The aim is to find the pressure at which HfTaNb2C4 (Cmmm) has a volume per atom of 11.48 Å³, within 0.01 Å³. Each run is a PBE calculation in VASP. The available settings are 0, 1.5, 3 and 4.5 GPa, and runs at any other setting are not possible.

Run 1, at 0 GPa: 11.53 Å³.

Value too high. The correction follows from the fact that pressure lowers the volume per atom, so 1.5 GPa is run next and gives 11.48 Å³.

This is within the tolerance, and the search ends after two runs.